Among 9 crystals of three elements, which one has a maximum zone-centre phonon frequency without LO shift close to 1036.48 cm⁻¹? We accept anything within 30.00 cm⁻¹. Each run is a PET-OMAD-S calculation in UPET.

Earlier calculations already give the mean nearest-neighbour distance for each candidate. The table shows them.

```
candidate     structure  mean nearest-neighbour distance (Å)
SiSn6C5              Cm                               2.0019
TiInAu     half-Heusler                               2.7058
In2BSb3           I-4m2                               2.5859
GaPt6Pb          P4/mmm                               2.7475
CdZnS2             P3m1                               2.3726
Mg3ZnSe4          P-43m                               2.5000
TiTaMo2          P4/mmm                               2.7350
ZrHf2Nb            Pmm2                               3.0485
Ta3Nb5N8           Imm2                               2.1857
```

Earlier results for crystals of three elements show a trend. Those with a larger mean nearest-neighbour distance mostly have a lower maximum zone-centre phonon frequency without LO shift. We use this to guide the choice. The search begins with TiInAu. Its maximum zone-centre phonon frequency without LO shift is 200.88 cm⁻¹. That is too low. So we want a crystal whose mean nearest-neighbour distance is smaller. We take SiSn6C5, with a mean nearest-neighbour distance of 2.0019 Å. It gives 1577.43 cm⁻¹. Draw a straight line through the last two results. It puts the target at a mean nearest-neighbour distance of about 2.2785 Å. Of the crystals left, Ta3Nb5N8 comes nearest, at 2.1857 Å. It gives 664.40 cm⁻¹. Let me write down the range: 2.0019 Å to 2.1857 Å. That is where the mean nearest-neighbour distance of the crystal we want should fall, given the rule and the results so far. Next to it go the untried candidates. None of them fits inside the range. The search closes after three runs, with Ta3Nb5N8 nearest at 664.40 cm⁻¹.